This search seeks the pressure for which Ca2TiSnO6 (P4/mmm) has a band gap of 1.914 eV, with a tolerance of 0.008 eV. Each run is a PBE calculation performed in CP2K. The calculations were performed on structures that had been relaxed with r2SCAN beforehand. Calculations are available only at the following settings: 0, 3, 6, 9 and 12 GPa.

A first calculation is made at 0 GPa and returns 1.829 eV. The first run used the extreme setting, and the value it gave is too low. Only settings on one side of the range remain, so 3 GPa is tried next. It gives 1.872 eV. A linear estimate from the two latest runs gives approximately 5.9 GPa. The nearest available setting is 6 GPa, where the result is 1.911 eV. The result lies within the tolerance, so the search is concluded.